We searched for the pressure at which MnPtSn (half-Heusler) had a mean nearest-neighbour distance of 2.652 Å, allowing a deviation of 0.004 Å. All runs used PBE in VASP. We restricted ourselves to 0, 3, 6 and 12 GPa, because no calculations could be carried out at any other setting.

As a starting point we chose 0 GPa. The result was 2.689 Å. At this point the value was too high. We knew that pressure usually brings the atoms closer together, so we chose 3 GPa as the next setting, on the side that this pointed to. It gave 2.665 Å. Using a linear estimate from the last two runs, we expected the target at about 4.6 GPa. The run at 6 GPa, the nearest available setting, gave 2.644 Å. The results for 3 GPa and 6 GPa lay on either side of the target of 2.652 Å, but each was outside the tolerance. Because 3 GPa and 6 GPa were adjacent settings, the search stopped here. The nearest result came from 6 GPa, at 2.644 Å. Interpolating linearly, we found that the target would be met at about 4.9 GPa.